For ZnCdTe2 (P3m1), the goal is a strain normal to the plane of -2.03 % within 0.20 %, and bond-order calculations in LAMMPS are used to find the biaxial strain in the (0001) plane that achieves it. Runs were possible at -3, -1.5, +1.5 and +3 % and at no other settings, which limits the question to these points.

At -3 %, the initial run gives 2.19 %. The value so far was too high. Because a crystal that is stretched in a plane usually gets thinner across it, the next run used +1.5 %, which gave -1.04 %. Following a linear estimate of about +2.9 % from the last two runs, we take the closest available setting, +3 %, which gives -2.00 %. This meets the target of -2.03 % within the tolerance, and the search stops.

The following table summarizes each of the runs described above, listed in the order they were made.

| strain (%) | normal strain (%) |
|---|---|
| -3 | 2.19 |
| 1.5 | -1.04 |
| 3 | -2.00 |